# Search over strain along [110] under uniaxial stress for the wanted volume per atom of MgAl2O4 (spinel)

This part of the work searches over strain along [110] under uniaxial stress for MgAl2O4 (spinel) until its volume per atom matches 9.360 Å³ to within 0.005 Å³, using rigid-ion Morse calculations in LAMMPS. We can carry out the calculations at -1, 0, +1 and +2 %, and at no other settings.

Starting from 0 %, we get 9.391 Å³.

Our current value is too high, and stretching a crystal usually gives it more volume. That tells us which side to search, so the next setting was -1 %, giving 9.357 Å³.

This meets the target of 9.360 Å³ within the tolerance, and the search is finished.

An interpolation between the runs puts the setting for exactly 9.360 Å³ at about -0.91 %.